# Screening crystals of space group P3m1 for a target maximum zone-centre phonon frequency without LO shift

To find which of 13 crystals of space group P3m1 has a maximum zone-centre phonon frequency without LO shift of 564 cm⁻¹ within 20 cm⁻¹, candidates are calculated one at a time with PET-MAD-S 1.6 in UPET 0.3.1. The table below lists the volume per atom of every candidate, taken from earlier calculations.

\begin{tabular}{lr}
\hline
candidate & volume per atom (Å³) \\
\hline
AlGaBP3 & 17.41 \\
ZrHfNbN3 & 11.56 \\
Li6AlSn5 & 20.09 \\
Nb5MoP3C3 & 13.43 \\
In2AsP & 27.03 \\
SiPbP2 & 27.73 \\
Ge3Sn & 26.14 \\
HfTaC & 14.82 \\
AlGaSbP & 24.77 \\
CdSiSb2 & 31.10 \\
In3AsPN & 22.90 \\
AlB5As2P4 & 13.58 \\
SiGe5 & 22.41 \\
\hline
\end{tabular}

Earlier results for crystals of space group P3m1 show that those with a larger volume per atom mostly have a lower maximum zone-centre phonon frequency without LO shift. This guides the choice of the next candidate.

Starting with SiGe5, the maximum zone-centre phonon frequency without LO shift comes out at 389 cm⁻¹. Since the value is too low, the search turns to a smaller volume per atom, choosing HfTaC (14.82 Å³). It gives 568 cm⁻¹. Since the value is within the tolerance, this crystal is the answer, and no further crystals need to be checked.